Matching a prescribed ionisation energy within sheets that contain tellurium

Calculations with HSEsol in VASP, carried out for one candidate at a time, are used to find which of 11 sheets that contain tellurium has an ionisation energy of 5.274 eV within 0.030 eV. The crystal structures were relaxed beforehand with PBE+D3(BJ). Values of band gap for the candidates, obtained in earlier calculations, are collected in the table below.

```
candidate                   form  band gap (eV)
Bi2Te3                  2 layers           0.81
Sb2Te2O             single layer           1.39
BiSbTeSe2               2 layers           0.83
Bi3SbTe6            single layer           1.29
Sb2TeSe2            single layer           1.21
Ga4TeSe3                2 layers           1.90
BiSbTe3                 2 layers           0.70
GaTe        parallel, Te over Te           1.70
BiSb3Te6                2 layers           0.63
Sb2Te3                  2 layers           0.84
Cr2SiGeTe6              2 layers           1.01
```

Earlier calculations on sheets that contain tellurium indicate that band gap and ionisation energy mostly rise together: a larger band gap usually accompanies a higher ionisation energy. The candidates are chosen accordingly.

Sb2TeSe2 is taken first and gives 5.831 eV.

A result above the target calls for a crystal with a smaller band gap. The next candidate, BiSb3Te6 (0.63 eV), gives 5.012 eV.

A straight line through the last two results places the target at a band gap of about 0.82 eV. Of the remaining candidates, Bi2Te3 comes closest (0.81 eV) and gives 5.334 eV.

Since the result is too high, BiSbTe3 is chosen next for its smaller band gap (0.70 eV). Its calculation yields 5.090 eV.

The search ended without a match. The results so far and the rule that guided the search place the wanted crystal at a band gap between 0.70 eV and 0.81 eV, but none of the untried candidates lies in that range. The closest result was that of Bi2Te3, at 5.334 eV.